We search 13 crystals of space group R3 for one with a formation energy of −2.0591 eV/atom, within 0.0900 eV/atom, and calculate each candidate in turn with SevenNet-l3i5 in SevenNet 0.13.0. The known mean atomic mass of every candidate appears in the following table.

| candidate | mean atomic mass (u) |
|---|---|
| Sc3GaO6 | 30 |
| HfZn2SnO6 | 52 |
| YAl2GaO6 | 31 |
| NaNb2CuO6 | 37 |
| YAlIn2O6 | 44 |
| ScHfTiCuO6 | 43 |
| FeNi3Si4 | 43 |
| TiIn3O6 | 49 |
| Co3IrSi4 | 60 |
| Sc2GaInSe6 | 75 |
| GaIn5N6 | 61 |
| LuScAlBiO6 | 55 |
| HfTiAlCuO6 | 41 |

Earlier results for crystals of space group R3 suggest a rule of thumb. If the mean atomic mass is higher, the formation energy is mostly higher as well, and this steers the search.

The first candidate is FeNi3Si4, and its formation energy comes out as −0.4984 eV/atom. Since the value is too high, we try Sc3GaO6, which has a lower mean atomic mass (30 u). It gives −3.0706 eV/atom. Fitting a straight line to the last two results gives about 35 u for the mean atomic mass. The closest candidate left is NaNb2CuO6 (37 u), which yields −2.0899 eV/atom. That makes this crystal the one we want, and we stop here.